Can one of 8 crystals of space group C2 that contain oxygen reach an effective electron mass of 0.63 mₑ? A match within 0.01 mₑ counts. We test candidates one after another with r2SCAN+rVV10, run in VASP. A separate method, PBEsol, was used earlier to relax the crystal structures.

Earlier calculations supply one number per candidate: its minimum direct gap. The table gives these numbers.

```
candidate  minimum direct gap (eV)
ScInSi2O7                      4.2
Si3GeO8                        5.4
AuAsP2O7                       2.7
Zr2HfO6                        5.0
ZrSi3O8                        5.7
SnC3O8                         3.5
HfSi3O8                        5.6
Si3SnO8                        4.1
```

Earlier results for crystals of space group C2 that contain oxygen show a pattern. Those with a larger minimum direct gap mostly have a smaller effective electron mass. This guides the choice of the next candidate.

First up is Si3GeO8, with an effective electron mass of 0.56 mₑ. That is too low. So the next crystal should have a smaller minimum direct gap. We pick Zr2HfO6, with 5.0 eV. It gives 0.62 mₑ. That is close enough to 0.63 mₑ. The search among the crystals ends here.